Among 9 crystals that contain magnesium, the aim is a minimum direct gap of 2.7 eV (tolerance 0.1 eV). Candidates are calculated one by one using HSE06@PBE in GPAW. All structures had been relaxed with r2SCAN prior to these calculations. The following table gives the known mean atomic mass of every candidate.

| candidate | mean atomic mass (u) |
|---|---|
| MgAlInO4 (Imma) | 32.87 |
| MgCdSnO3 (Pmm2) | 50.57 |
| Mg2PbSe2S (Cmc2_1) | 74.30 |
| MgInBiH6 (P3m1) | 39.35 |
| CaMg2Bi2 (P-3m1) | 101.33 |
| MgO (P4_2/mnm) | 20.15 |
| Mg3ZnSi2Sn2O12 (P1) | 31.19 |
| MgAl2C2 (P-3m1) | 20.46 |
| MgZnCd2O4 (Pm) | 47.31 |

Prior data on crystals that contain magnesium link a higher mean atomic mass with a smaller minimum direct gap in most cases. This relation directs the search.

The search begins with MgAlInO4. Its calculated minimum direct gap is 4.3 eV. The value is too high. Next comes Mg2PbSe2S, with a higher mean atomic mass of 74.30 u, giving 3.1 eV. Too high: the next candidate needs a higher mean atomic mass. CaMg2Bi2, at 101.33 u, yields 1.1 eV. Within the candidate set, the search yields no hit. The expected mean atomic mass of the wanted crystal, inferred from the results and the guiding rule, lies between 74.30 u and 101.33 u. No untried candidate falls in this range. The closest computed value is 3.1 eV, for Mg2PbSe2S.